# Choice of strain along [001] under uniaxial stress for a target volume per atom of HfTiN (Cmmm)

The aim is to find the strain along [001] under uniaxial stress at which the volume per atom of HfTiN (Cmmm) reaches 14.318 Å³, within 0.010 Å³. Calculations with PBE in SIESTA are used. The available settings are limited to 0, +1.2, +2.4 and +3.6 %.

Starting at 0 %, the result is 14.037 Å³. Because stretching a crystal usually gives it more volume, a value that is too low points to the next setting, +1.2 %. It gives 14.133 Å³. The last two runs, joined by a straight line, point to about +3.5 %. The nearest setting, +3.6 %, gives 14.323 Å³. With the target of 14.318 Å³ met within tolerance, no further run is needed. The search took three runs.